At which pressure does the minimum direct gap of Sr2TiSnO6 (P4/mmm) reach 3.049 eV, within 0.008 eV? Calculations with WC in SIESTA answer this. Runs can only be done at 0, 2, 4 and 8 GPa. Nothing in between is available.

The search begins at 4 GPa, with a result of 3.132 eV. Too high so far, and one run alone gives no direction. At 0 GPa, the second run yields 3.052 eV. The target of 3.049 eV is met within the tolerance, and the search finishes after two runs.